We want to find the biaxial strain in the (001) plane at which the maximum zone-centre phonon frequency without LO shift of AlPS4 (I222) comes to 553.2 cm⁻¹, to within 0.8 cm⁻¹, using rev-vdW-DF2 calculations in VASP 6.6.1. We can run the calculation at 0, +0.8, +1.6 and +2.4 %, but not at settings between these values.

The search begins at 0 %, with a result of 564.2 cm⁻¹. The first run already used the setting at the end of the range, and its value came out too high. Only settings on one side remain, so the next run used +0.8 %, which gave 560.0 cm⁻¹. The last two runs define a straight line that crosses the target at about +2.10 %. At +2.4 %, the closest setting we can use, the result is 551.6 cm⁻¹. The target is now bracketed by +0.8 % and +2.4 %. A run at +1.6 %, in between, gives 555.8 cm⁻¹. Settings +1.6 % and +2.4 % sit next to each other and their results enclose the target of 553.2 cm⁻¹. Neither is close enough to count. The nearer one is +2.4 %, which gave 551.6 cm⁻¹. Drawing a straight line between the two results, the target would be met at roughly +2.10 %.